### A search among crystals that contain strontium for a prescribed band gap

Sequential B3LYP calculations in VASP 6.6.1 are used to identify, among 12 crystals that contain strontium, a crystal with a band gap of 2.51 eV within 0.10 eV. Input structures were relaxed with r2SCAN in a separate step.

The mean atomic mass of each candidate is known beforehand and listed below.

```
candidate          structure  mean atomic mass (u)
Sr3SeS2                P-3m1                    68
SrPbTe2                 R-3m                   138
SrCdPF                P4/nmm                    63
Sr2TiSnO6              Fm-3m                    44
Sr2TiSnO6             P4/mmm                    44
SrGaBO4                 Pnma                    33
BaSrTi2O6             P4/mmm                    42
Sr2TiO4               I4/mmm                    41
SrSnO3      cubic perovskite                    51
Sr2TiSnO6               I4/m                    44
BaSrZrTiO6             F-43m                    46
SrTiO3      cubic perovskite                    37
```

The selection is guided by earlier results for crystals that contain strontium: in these, the band gap mostly falls as the mean atomic mass rises.

The first candidate, Sr3SeS2, gives a band gap of 3.67 eV. This is above the target, so the next candidate has a higher mean atomic mass: SrPbTe2, with a mean atomic mass of 138 u. It gives 2.59 eV. As this result lies within tolerance of the target value, this crystal is the one sought.